**Target effective electron mass among crystals of space group Fm-3m**

Among 11 crystals of space group Fm-3m, one with an effective electron mass of 0.296 mₑ, within 0.020 mₑ, was sought. Each candidate was calculated in turn with revTPSS in VASP 6.6.1. Values of the minimum direct gap from earlier calculations are given below for all candidates.

```
candidate	minimum direct gap (eV)
Ba2ZrPbO6	2.35
SrCaSn2O6	1.62
Na2TaNbO6	1.97
CaMoPb2O6	1.77
Rb2TaNbO6	1.75
Tl3SbBr6	1.01
Ca2NbAlO6	2.87
Mg2NbAlO6	1.60
Sr2CdWO6	3.03
Cs2TaNbO6	1.61
Li2NbBiO6	0.96
```

The candidates were ordered using earlier results for crystals of space group Fm-3m: in those, a larger minimum direct gap mostly meant a larger effective electron mass. The calculation for Ba2ZrPbO6, taken first, gave 0.375 mₑ. Too high, so the search moved to a smaller minimum direct gap, choosing Na2TaNbO6 at 1.97 eV. It gave 0.400 mₑ. With Na2TaNbO6, the result moved away from the target despite its minimum direct gap. The rule of thumb did not hold here, and the search went on. Since the value exceeded the target, CaMoPb2O6, with its smaller minimum direct gap of 1.77 eV, was taken next, giving 0.704 mₑ. Against the rule of thumb, CaMoPb2O6 took the result further from the target. The minimum direct gap was clearly not the only factor, and the search continued. Being too high, the result pointed to a smaller minimum direct gap. Tl3SbBr6 (1.01 eV) was calculated next and gave 0.184 mₑ. Being too low, the result pointed to a larger minimum direct gap. Mg2NbAlO6 (1.60 eV) was calculated next and gave 0.297 mₑ. Mg2NbAlO6 met the target of 0.296 mₑ with 0.297 mₑ, after five runs.